Finding the strain along [100] under uniaxial stress that gives Mg2ZnCd2Ni (F222) a target volume per atom

At which strain along [100] under uniaxial stress does Mg2ZnCd2Ni (F222) attain a volume per atom of 17.842 Å³, within 0.010 Å³? r2SCAN calculations in VASP 6.6.1 address this. Within this study, simulations are restricted to -1, 0, +1 and +2 %.

Starting from 0 %, the result is 17.782 Å³. Physical reasoning sets the next step: stretching a crystal usually gives it more volume. As the value is too low, the search continues at +1 % and obtains 17.845 Å³. This value is within the tolerance, and the search stops here after two runs. By interpolation, a value of exactly 17.842 Å³ lies at about +0.95 %.